The task is to find a crystal with a Young's modulus of 30 GPa, within 7 GPa, among 12 crystals of space group Cm. Calculations run one by one with MACE-MPA-0 in MACE.

Known mean nearest-neighbour distances from earlier calculations, listed by candidate:

```
candidate     mean nearest-neighbour distance (Å)
AlGa3GeSb2Te                               2.5540
Si5Sn2C                                    2.1707
Mg2CdCu3O6                                 1.9874
Hg4Se3S                                    2.6659
Al2GaInSb4                                 2.6993
Zr2NbCN2                                   2.1878
ScAlGa4N6                                  1.9502
AlGa5P4N2                                  2.1524
Ge4SN4O                                    1.8637
Al4B2As5P                                  2.2510
CdCu2SnSe3S                                2.4189
Ta3NbN4O4                                  1.9638
```

For crystals of space group Cm, earlier results link mean nearest-neighbour distance and Young's modulus. A larger mean nearest-neighbour distance mostly means a lower Young's modulus. The next candidate is chosen on that basis.

Zr2NbCN2 is calculated first. It gives 239 GPa. The result is above the target. Hg4Se3S has a larger mean nearest-neighbour distance (2.6659 Å) and is tried next. It gives 34 GPa. The target was 30 GPa. This crystal meets it. No further candidates are needed.